Tuning the electron mean free path at 300 K of WC (WC type) by biaxial strain in the (0001) plane

Find the biaxial strain in the (0001) plane at which WC (WC type) has an electron mean free path at 300 K of 23.25 nm, within 0.30 nm. The runs use PBEsol in the unnamed code. Runs are possible only at 0, +1, +2 and +3 %.

A first run at 0 % yields 25.12 nm.

Result of the first run: too high, at the end of the range. Hence the search continues on the one remaining side, with +1 %, which gives 23.09 nm. This matches 23.25 nm within the tolerance, which ends the search.